The task is to find, among 10 crystals of three elements, one with a minimum direct gap of 0.8 eV within 0.1 eV. Candidates are calculated one after another using WC in Elk. Each crystal structure was first relaxed with PBEsol, and the calculations were then performed on the relaxed structures.

We already know the mean atomic mass of all the candidates. The values are listed below.

```
candidate         structure  mean atomic mass (u)
Y2SeO2                P-3m1                 57.76
CaTiO3     cubic perovskite                 27.19
Cd2SeS               P6_3mc                 83.96
Li2CuSb               F-43m                 49.80
NaYSe2                 R-3m                 67.46
CaPbF4                 R-3m                 53.88
K2HF                 P4/mmm                 24.55
Zn2SeS                  R3m                 60.45
ZnSiN2                 R-3m                 30.37
ZnCdTe2               P-4m2                108.25
```

To guide the choice, we rely on earlier results for crystals of three elements: where the mean atomic mass is higher, the minimum direct gap is mostly smaller.

First, NaYSe2 is calculated, giving a minimum direct gap of 2.7 eV. Since the value is too high, we try ZnCdTe2, whose mean atomic mass is higher at 108.25 u. The result is 0.8 eV. That matches the target of 0.8 eV within the tolerance, and the search is complete after two runs.